Question: which of 11 crystals that contain gallium has a band gap of 3.41 eV, within 0.08 eV? The band gap is calculated with PBEsol in ABINIT 10.8.3, one candidate at a time.

The formation energy of each candidate is known from earlier calculations and listed below.

| candidate | structure | formation energy (eV/atom) |
|---|---|---|
| CaGaCuP2 | I-4m2 | -0.5231 |
| Ga5InSb6 | R3 | -0.0971 |
| GaIn | CsCl type | 0.0520 |
| GaIn2AsP2 | I-4m2 | -0.2329 |
| ScGaO3 | C2/m | -2.7852 |
| Ga3P2N | Imm2 | -0.3517 |
| ScGa2InO6 | P-3m1 | -2.2812 |
| AlGa3In2N6 | Cm | -0.5161 |
| GaAgPtRu | F-43m | 0.0126 |
| TiGa3O6 | R3 | -2.1227 |
| AlGa2P3 | I-4m2 | -0.4610 |

The choice uses a trend from earlier results for crystals that contain gallium: where the formation energy is higher, the band gap is mostly smaller.

First candidate: Ga5InSb6, with 0.00 eV. Since the value is too low, the next candidate has a lower formation energy: ScGaO3, with -2.7852 eV/atom. Result: 3.46 eV. With this result the target 3.41 eV is met, and this crystal is the answer.